Problem: determine the strain along [1-100] under uniaxial stress that gives MgSiO3 (R-3) a mean nearest-neighbour distance of 1.796 Å ± 0.001 Å. Method: r2SCAN, as run in VASP 6.6.1. Runs can be carried out at -4.5, -3, -1.5 and 0 %, and at no other setting.

At 0 %, the starting point, the result is 1.810 Å. The value so far is too high. Since stretching a crystal usually moves its atoms apart, the next setting is -3 %, which gives 1.796 Å. This is within the tolerance, so the search ends.